# The strain along [100] under uniaxial stress at which NiWO4 (P2/c) attains a chosen density

For NiWO4 (P2/c), we searched for the strain along [100] under uniaxial stress that brings the density to 7.53 g/cm³, allowing a deviation of 0.01 g/cm³, using CHGNet 0.3.0 as implemented in the chgnet package. Runs are available at -2.4, -1.2, 0, +1.2 and +2.4 % and at no other settings.

Our first calculation was done at 0 %. It yields 7.56 g/cm³. The value so far is too high. Since stretching a crystal usually lowers its density, the next run moved to +2.4 %, which gave 7.50 g/cm³.

Following a straight line through the two most recent runs, we expect the target around +1.2 %. At +1.2 %, the nearest available setting, we obtain 7.53 g/cm³. That result lies within the tolerance, and no further runs were needed. The search took three runs in total.